### Picking one crystal from crystals of space group Amm2 that contain fluorine by its lattice parameter b

Goal: find which of 9 crystals of space group Amm2 that contain fluorine has a lattice parameter b of 7.83 Å, within 0.08 Å. The lattice parameter b is calculated for one candidate at a time with SevenNet-0 in SevenNet. Known mean atomic mass of each candidate:

| candidate | mean atomic mass (u) |
|---|---|
| BaPb3HF7 | 74.41 |
| NbSe2F | 67.46 |
| NbO2F | 35.98 |
| Sr3CaHF7 | 36.41 |
| BaSr3HF7 | 44.52 |
| CsPbF3 | 79.42 |
| Mg3CdH6F2 | 19.11 |
| NbS2F | 44.01 |
| BaSrPb2HF7 | 64.45 |

Earlier results for crystals of space group Amm2 that contain fluorine show that those with a higher mean atomic mass mostly have a larger lattice parameter b. This guides the choice. The first candidate is Sr3CaHF7. Its lattice parameter b comes out as 8.15 Å. The value lies above the target. A lower mean atomic mass is called for, and NbO2F, at 35.98 u, gives 7.78 Å. The calculation for NbO2F gives 7.78 Å, which meets the target. Total: two runs.